It is to be found which of 9 crystals of space group I-4m2 that contain nickel reaches an elastic constant C44 of 106 GPa to within 2 GPa. For this, EAM calculations in LAMMPS 22 Jul 2025 are run on one candidate at a time.

Values of volume per atom from earlier calculations are given below for each candidate.

\begin{tabular}{lr}
\hline
candidate & volume per atom (Å³) \\
\hline
NiCu2Ag & 13.32 \\
FeCoNi2 & 11.14 \\
CoNi2Cu & 11.17 \\
CoNiPt2 & 12.77 \\
Ni2PdPt & 12.78 \\
Ni2AuPd & 13.61 \\
CoNiCuMo & 12.30 \\
CoNiCu2 & 11.38 \\
CoNi2Pd & 12.11 \\
\hline
\end{tabular}

In choosing candidates, use is made of earlier results for crystals of space group I-4m2 that contain nickel, in which a lower elastic constant C44 was mostly found where the volume per atom was larger.

A first calculation was made for CoNi2Pd, giving 86 GPa. The value is too low. The search moves to a smaller volume per atom. For CoNiCu2, with 11.38 Å³, the result is 103 GPa. The linear estimate based on the last two results is a volume per atom of about 11.25 Å³. Since CoNi2Cu, with 11.17 Å³, comes nearest among the remaining candidates, it was chosen, and 112 GPa was found. The search has been concluded without a match. On the basis of the results obtained so far and the rule used to guide the search, the wanted crystal is expected to have a volume per atom between 11.17 Å³ and 11.38 Å³, but none of the untried candidates falls in that range. The closest result, 103 GPa, was obtained for CoNiCu2.